The question addressed here is at which strain along [001] under uniaxial stress the minimum direct gap of GaP (zinc blende) reaches 2.101 eV, within 0.020 eV, and it is answered by r2SCAN+rVV10 calculations in VASP. Calculations are available only at 0, +1.5, +3 and +4.5 %, so the answer can be given only in terms of these settings.

The search begins at 0 %, where the calculation yields 2.409 eV. With the first run at one end of the range producing a value that was too high, only settings lying on one side were left to examine. Of these, +3 % came next, and the result was 2.213 eV. Drawing a straight line through the two most recent runs places the target at roughly +4.7 %, so the next run is made at the nearest available setting, +4.5 %, and gives 2.099 eV. No further calculation is required, as this result already lies within the tolerance.